The question is which pressure gives Hf2SiC (Pmmn) a lattice parameter a of 3.212 Å, with a tolerance of 0.003 Å. Runs with PET-OMat-S in UPET settle it. The calculations cover only the settings 0, 3, 6 and 12 GPa.

The search opens with a run at 0 GPa. It yields 3.236 Å.

The value so far is too high. Since pressure usually shortens the lattice parameters, the next run moves to 6 GPa, which gives 3.204 Å.

The runs at 0 GPa and 6 GPa lie on either side of the target, so 3 GPa, between them, comes next. It returns 3.219 Å.

Both 3 GPa and 6 GPa, two adjacent settings, miss the tolerance, although their results enclose the target 3.212 Å. The best available choice is 3 GPa, with 3.219 Å. Linear interpolation between the two results gives about 4.4 GPa as the point where the target lies.